Search for the share of Sn replaced by Al that yields a target lattice parameter c in Sn (I4_1/amd)

The share of Sn replaced by Al at which the lattice parameter c of Sn (I4_1/amd) reaches 3.1511 Å, within 0.0020 Å, is determined from PET-OMAD-S calculations performed with UPET. Only the settings 0, 3.12, 6.25 and 12.5 % were accessible to the calculations.

The first run, at 6.25 %, gives 3.1343 Å.

Being too low, this value is followed by a second run at 3.12 %, which is needed to determine the direction of change and gives 3.1429 Å.

A linear estimate from the last two runs places the target near 0.1 %, so the closest available setting, 0 %, is used next and yields 3.1502 Å.

With this value, the target of 3.1511 Å is reached within the tolerance after three runs, and the search was stopped.